### Selecting a crystal with a set work function from films that contain sulfur

The search covers 13 films that contain sulfur and looks for a work function of 4.53 eV within 0.06 eV. Each candidate is calculated in turn with PBEsol in GPAW 26.7.0. The table lists the mean nearest-neighbour distance for each candidate, taken from earlier calculations.

```
candidate,crystal structure,film,mean nearest-neighbour distance (Å)
KPtS6I(11-20),P312,9.2 Å,2.36
CrCuS2(11-20),R3m,6.9 Å,2.23
Pt3Se4S2(010),C2/m,16.7 Å,2.41
Ni3S2(0001),R32,7.0 Å,2.19
ScIn2S3(001),–,"8 Å, In at the surface",2.61
NiS2(001),Pa-3,8.3 Å,2.16
Ti2FeS4(001),C2/m,10.1 Å,2.27
Ta2S5(010),Pmmn,21.9 Å,2.27
NbS(11-20),WC type,4.9 Å,2.47
AlIn2Cu3SO5(100),–,"14 Å, S at the surface",1.93
CsCoCuS2(100),I-4m2,3.8 Å,2.39
Rb3In2AuS3(100),–,"10 Å, In at the surface",2.82
SnS(110),rock salt,10.1 Å,2.74
```

Among films that contain sulfur, earlier results show that a larger mean nearest-neighbour distance mostly goes with a smaller work function. This guides the choice of candidates.

The first candidate is Ta2S5(010), with a work function of 5.39 eV. Too high. A candidate with a larger mean nearest-neighbour distance is next, SnS(110) (2.74 Å), which gives 3.97 eV. From a straight line through the last two runs, the target lies near a mean nearest-neighbour distance of 2.55 Å. ScIn2S3(001) (2.61 Å) is nearest among the rest and gives 4.49 eV. ScIn2S3(001) gives 4.49 eV, which meets the target of 4.53 eV. The search took three runs.